Using SIESTA and PBE+U, a series of runs was performed on LiCoSeO (R3m) to locate the pressure at which its density equals 5.198 g/cm³ within 0.020 g/cm³. Runs can be carried out at 0, 1.5, 3, 4.5 and 6 GPa and at no other settings.

At 3 GPa, the initial calculation yields 5.433 g/cm³.

So far the value is too high. It is known that pressure raises the density. The search therefore continues with 0 GPa, and the result is 5.184 g/cm³. The tolerance is satisfied with this run, which concludes the search after two runs.